Target formation energy: -0.7239 eV/atom, within 0.1000 eV/atom. Candidates: 9 crystals that contain tantalum. Calculated one by one, LDA, VASP 6.6.1. Table of candidates with their known mean atomic mass:

| candidate | structure | mean atomic mass (u) |
|---|---|---|
| TaNbC | P2/m | 95 |
| TiTa2NbO8 | Cmm2 | 53 |
| TaAlGe2O8 | I-4m2 | 40 |
| TaWMoP3 | P3m1 | 92 |
| TaNb5N6 | C2/m | 61 |
| K2TaBiS6 | P4/mmm | 66 |
| TaRhRu2 | P4/mmm | 122 |
| Hf3Ta2Ga3 | P6_3/mcm | 138 |
| NaLiTa2O6 | Pmm2 | 49 |

Earlier results on crystals that contain tantalum: mean atomic mass and formation energy mostly rise together. A higher mean atomic mass usually means a higher formation energy. This guides which candidate to try.

Began with TaRhRu2, which gives -0.3271 eV/atom.

The value is too high. With a lower mean atomic mass of 95 u, TaNbC is next and gives -0.5838 eV/atom.

Over target, so lower mean atomic mass next. Candidate TaWMoP3, mean atomic mass 92 u. Result: -0.7559 eV/atom.

This is the one. We stop here.